The aim is a crystal among 16 crystals of space group P4/mmm whose maximum atomic spin moment is 0.75 μB, within 0.10 μB. The maximum atomic spin moment is obtained with AM05 in VASP 6.6.1 for one candidate after another.

The table lists the volume per atom of each candidate from earlier calculations.

```
candidate   volume per atom (Å³)
Mn2Pd5Pt                   14.24
Co2SiGe                    11.18
FeNi5PdRe                  11.52
FePt3                      14.20
TaCrN2                      9.64
MnFe2PdPt2                 13.56
MnFeNi5Pd                  11.29
CoNiC2                      7.57
Co2Ni5Pt                   11.00
MnFe2NiPt2                 12.82
FePd                       13.13
Fe2Ni5Pt                   11.25
CoPd                       12.62
Fe3Co2Ni                   10.93
K2FeAgH6                   11.80
CrInCN                     11.14
```

The choice among crystals of space group P4/mmm is guided by earlier results. Within crystals of space group P4/mmm, a larger volume per atom mostly comes with a larger maximum atomic spin moment.

The first candidate is K2FeAgH6, with a maximum atomic spin moment of 1.89 μB. This is too high, so a crystal with a smaller volume per atom is next: TaCrN2, at 9.64 Å³. It gives 2.35 μB. TaCrN2 goes against the rule of thumb and moves away from the target. Other factors than the volume per atom play a part, and the search goes on. Since the value is above the target, CoNiC2 is chosen for its smaller volume per atom of 7.57 Å³. Its result is 0.73 μB. This is the crystal sought. The search took three runs.